We want to find, among 15 crystals that contain aluminium, one with a density of 4.05 g/cm³ (within 0.20 g/cm³). Each candidate is calculated in turn using PET-OMat-S in UPET.

The table below lists the mean atomic mass of each candidate, which is known in advance.

```
candidate      structure  mean atomic mass (u)
AlIn3Ag4Te8           C2                 114.0
AlCuTeS       I2_12_12_1                  62.5
TiNbAl3RhRu4        Amm2                  72.9
AlGaAsN           Pmc2_1                  46.4
Al2In2Bi2AsP        Cmm2                 100.9
Ba2AlSb             Amm2                 105.9
Cr4AlCuSe8         F-43m                  66.4
AlGaH6              Imma                  12.8
Cr2AlB2             Cmmm                  30.5
Sc3AlN4           P4/mmm                  27.2
Al2InBi3            P3m1                 132.6
Al4GeC2              R3m                  29.2
Ti2AlCu             Pmmm                  46.6
YAlBN3              P3m1                  28.1
TiAl2Pt           Pmn2_1                  74.2
```

For crystals that contain aluminium, earlier results show that those with a higher mean atomic mass mostly have a higher density. That helps decide which candidate to try next. I started with AlIn3Ag4Te8, whose density comes out as 5.54 g/cm³. Since the result is too high, I moved to a crystal with a lower mean atomic mass, namely TiNbAl3RhRu4 (72.9 u), which gives 8.41 g/cm³. The result for TiNbAl3RhRu4 moved away from the target, against the rule of thumb, so the mean atomic mass is not the only thing that matters here. Since the result is too high, I moved to a crystal with a lower mean atomic mass, namely AlGaH6 (12.8 u), which gives 1.75 g/cm³. A linear estimate based on the last two results points to a mean atomic mass of around 33.6 u. I took Cr2AlB2, whose mean atomic mass of 30.5 u is closest, and got 5.38 g/cm³. From a straight line through the two most recent results, the target should sit at a mean atomic mass of about 24.0 u. The best match left is Sc3AlN4 at 27.2 u, giving 4.15 g/cm³. So this is the one, and the search ends after five runs.